A chosen elastic constant C44 sought among crystals of space group R-3m

Among 10 crystals of space group R-3m, one with an elastic constant C44 of 23.74 GPa within 3.00 GPa is sought. MACE-MPA-0 calculations in MACE 0.3.16, one candidate at a time.

Earlier calculations give the mean nearest-neighbour distance of each candidate:

```
candidate	mean nearest-neighbour distance (Å)
Al4NiRu	2.4849
Zr5SnN8	2.1392
LiCuO2	2.0493
Y4AlN5	2.3640
Na4Tl2SeC	2.8759
InCd2Ag4Pd	2.8564
MnCdSe2	2.7790
NbW4	2.7636
CaAg4Bi2	2.9841
CsBiO2	2.6298
```

Earlier results for crystals of space group R-3m show that a larger mean nearest-neighbour distance mostly goes with a lower elastic constant C44. This guides the choice of candidates.

1. Candidate 1 is Y4AlN5, with an elastic constant C44 of 95.85 GPa.
2. The result is too high, which points to a larger mean nearest-neighbour distance. The next candidate is therefore Na4Tl2SeC, with a mean nearest-neighbour distance of 2.8759 Å, and it gives 10.02 GPa.
3. The last two results, joined linearly, point to a mean nearest-neighbour distance of about 2.7941 Å. Of those left, MnCdSe2 is closest (2.7790 Å). Result 25.29 GPa.

Close enough to 23.74 GPa, so this is the crystal sought.